The question addressed here is which pressure gives Sr2IrO4 (I4/mmm) a mean nearest-neighbour distance of 2.1035 Å, to within 0.0010 Å. Runs are carried out with PET-MAD-S 1.6 in UPET. The set of permitted settings is limited to 0, 1.5, 3 and 4.5 GPa, and any run must use one of these.

Starting at 0 GPa yields 2.1192 Å. The value so far is too high. Since pressure usually brings the atoms closer together, the next setting lies on the side this indicates, and 1.5 GPa gives 2.1110 Å. A straight line through the last two runs reaches the target at about 2.9 GPa. The nearest available setting is 3 GPa, which gives 2.1033 Å. The target is reached to within tolerance, and the search ends.